The search covers 12 crystals that contain lithium for a density of 7.60 g/cm³ ± 0.20 g/cm³. Each candidate is calculated separately with optB88-vdW in SIESTA. Candidates and their mean atomic mass, known beforehand:

| candidate | structure | mean atomic mass (u) |
|---|---|---|
| Li8S3O | Pm-3m | 13.97 |
| Li2AuSn | F-43m | 82.39 |
| LiScS2 | R-3m | 29.00 |
| LiLaZn4Ge4 | P4mm | 69.79 |
| LiMgSb | P4/nmm | 51.00 |
| NaLiAl2O4 | C222_1 | 18.49 |
| Li2MoGeO6 | R-3 | 27.85 |
| LiBiS2 | R-3m | 70.01 |
| LiMg | CsCl type | 15.62 |
| LiAg3Cl4 | P-43m | 59.04 |
| NaLiCrO4 | Cmcm | 20.85 |
| LiLu4ScS8 | F-43m | 72.02 |

Among crystals that contain lithium, a higher mean atomic mass has mostly gone with a higher density in earlier results. The search uses this to choose candidates.

First run: NaLiAl2O4, giving 2.59 g/cm³.

The result is below target. Next is Li2AuSn, with a higher mean atomic mass of 82.39 u, giving 7.73 g/cm³.

The result lies within the tolerance, so the search stops at this crystal.